**Matching a wanted electron affinity among sheets that contain sulfur**

Which of 12 sheets that contain sulfur has an electron affinity of 5.77 eV, within 0.10 eV? We calculate the electron affinity for one candidate at a time, with r2SCAN+rVV10 in VASP. Before these calculations, the structures had been relaxed with PBEsol. The band gap of every candidate is already known from earlier calculations. Here they are.

```
candidate    band gap (eV)
TaNbPdS6               0.0
ZrS3                   1.4
TaNbSe2S2I4            1.6
GaS                    2.9
HfPtS4                 1.5
ZrPtS4                 1.4
ZrHfS6                 1.4
CrPS4                  1.3
Bi4Se3S3               1.3
SnS                    1.6
GeSeS                  0.2
B2CS                   1.7
```

For sheets that contain sulfur, earlier results point one way. When the band gap is larger, the electron affinity is mostly smaller. That helps decide which candidate to try.

For B2CS, the first candidate, the electron affinity is 3.20 eV. Too low. TaNbPdS6 has a smaller band gap, namely 0.0 eV, so it comes next. It gives 5.82 eV. This crystal is the one that was sought, and the search stops.